### Screening crystals of space group P6_3mc by effective hole mass

We look for a crystal with an effective hole mass of 0.166 mₑ within 0.030 mₑ among 11 crystals of space group P6_3mc. Each candidate gets its own PBE+D3(BJ) calculation in the unnamed plane-wave code.

Earlier calculations give the minimum direct gap of each candidate, as the following table lists.

```json
[
  {"candidate": "GaS", "minimum direct gap (eV)": 1.626},
  {"candidate": "AlS", "minimum direct gap (eV)": 2.411},
  {"candidate": "GaInS2", "minimum direct gap (eV)": 0.972},
  {"candidate": "MoTeS", "minimum direct gap (eV)": 1.299},
  {"candidate": "WTeSe", "minimum direct gap (eV)": 1.385},
  {"candidate": "Ga2TeSe", "minimum direct gap (eV)": 0.369},
  {"candidate": "InS", "minimum direct gap (eV)": 0.751},
  {"candidate": "GaInSe2", "minimum direct gap (eV)": 0.409},
  {"candidate": "TaBiC2", "minimum direct gap (eV)": 1.225},
  {"candidate": "WSeS", "minimum direct gap (eV)": 1.719},
  {"candidate": "GaSe", "minimum direct gap (eV)": 0.833}
]
```

To choose candidates, we use a trend from earlier results: among crystals of space group P6_3mc, a larger minimum direct gap mostly comes with a larger effective hole mass. The first candidate is AlS, and its effective hole mass comes out as 0.618 mₑ. That is too high, so we take a crystal with a smaller minimum direct gap: WTeSe, with 1.385 eV. It gives 0.954 mₑ. This result for WTeSe departs from the target despite its minimum direct gap, so the rule of thumb has limits. The search goes on. Since the value is too high, we choose Ga2TeSe, with a smaller minimum direct gap of 0.369 eV, and obtain 0.160 mₑ. That matches the target 0.166 mₑ within the tolerance, and the search stops at this crystal after three runs.